# Results of the maximum zone-centre phonon frequency without LO shift search over crystals of space group Fd-3m

Here is the search for a maximum zone-centre phonon frequency without LO shift of 260 cm⁻¹, within 10 cm⁻¹, among 10 crystals of space group Fd-3m. Each candidate was calculated in turn with PET-OMat-S in UPET 0.3.1. Here is the mean nearest-neighbour distance for each candidate, taken from earlier calculations:

| candidate | mean nearest-neighbour distance (Å) |
|---|---|
| RbRe2O6 | 2.0791 |
| AlIn | 3.0869 |
| LiIn | 2.9855 |
| LiRhO2 | 2.1092 |
| LiZn | 2.6657 |
| Ru3O4 | 2.0396 |
| La2V2O7 | 2.0699 |
| KOs2S6 | 2.4785 |
| AuO2 | 2.1249 |
| PtS2 | 2.4019 |

For crystals of space group Fd-3m, previous results suggest that the mean nearest-neighbour distance and the maximum zone-centre phonon frequency without LO shift mostly move in opposite directions. Candidates with a larger mean nearest-neighbour distance should therefore have a lower maximum zone-centre phonon frequency without LO shift, and I chose on that basis.

I started with RbRe2O6, which gave 613 cm⁻¹. With the result too high, LiIn came next because of its larger mean nearest-neighbour distance (2.9855 Å). It gave 255 cm⁻¹. That matches the target of 260 cm⁻¹, so the search among the crystals ended here after two runs.